### Volume per atom of Si3N4 (P6_3/m) as a function of share of Si replaced by Sn

Target: volume per atom of Si3N4 (P6_3/m) equal to 13.607 Å³ ± 0.300 Å³, varying the share of Si replaced by Sn. Method: MACE-MPA-0, run in MACE. Only the settings 0, 16.7, 50, 83.3 and 100 % can be computed.

The search begins at 83.3 %, where the value obtained is 15.852 Å³. Since the result lies above the target and one run fixes no direction, a further run is made at 50 %. It yields 13.640 Å³. The deviation from 13.607 Å³ is within the tolerance. The search is complete after two runs.